# Crystals of space group I4/mmm screened for a target transverse speed of sound

Which of 10 crystals of space group I4/mmm has a transverse speed of sound of 4.62 km/s, within 0.10 km/s? To answer this, the transverse speed of sound is calculated with PBEsol in VASP for one candidate after another. The following table gives the mean nearest-neighbour distance of the candidates, based on earlier calculations.

```
candidate  mean nearest-neighbour distance (Å)
HfTi2N3                                 2.0894
SrCd2Si2                                2.7104
K2MgH4                                  2.2191
Zr2HfC3                                 2.3138
Mg6ZnO7                                 2.1019
NbMo2                                   2.7299
YAu2                                    2.9742
YRu2Si2                                 2.5150
Ti3Pd2                                  2.6419
LuNi2Si2                                2.4080
```

The selection is guided by a trend seen in earlier results for crystals of space group I4/mmm: a larger mean nearest-neighbour distance mostly comes with a lower transverse speed of sound.

1. First, K2MgH4 is calculated, giving 3.34 km/s.
2. The result is below the target. We therefore move to a crystal with a smaller mean nearest-neighbour distance, namely HfTi2N3 (2.0894 Å), which gives 4.65 km/s.

This crystal meets the requirement, and the search ends here.